This section describes a search for the share of K replaced by Na at which the calculated mean nearest-neighbour distance of K3CoF6 (Fm-3m) equals 2.0861 Å within 0.0050 Å. All runs used SevenNet-0 as implemented in SevenNet. Runs are available at 0, 33.3, 66.7 and 100 % and at no other settings.

A calculation at 66.7 % gives a value of 2.1649 Å.
Since the first value is above the target and its dependence on the setting is not yet known, a second run at 100 % was made. The result is 2.0852 Å.
With the target of 2.0861 Å now matched within the tolerance, the search ends after two runs.